We seek the biaxial strain in the (100) plane at which AuPdSn8 (C222) has an in-plane stress of -1.4 GPa, to within 0.2 GPa. The in-plane stress is calculated with r2SCAN using VASP 6.6.1. Consider only -3, -1.5, +1.5 and +3 %, since runs at any other setting are not possible here.

We begin at -3 % and obtain -3.2 GPa. With the value too low, the next setting is chosen on the side indicated by the fact that more stretching needs more tensile stress. This is +1.5 %, and the result is 1.3 GPa.

The line through the two most recent results meets the target at roughly -1.2 %. Rounded to an available setting, this is -1.5 %, giving -1.3 GPa. The value is accepted. In total, three runs were made.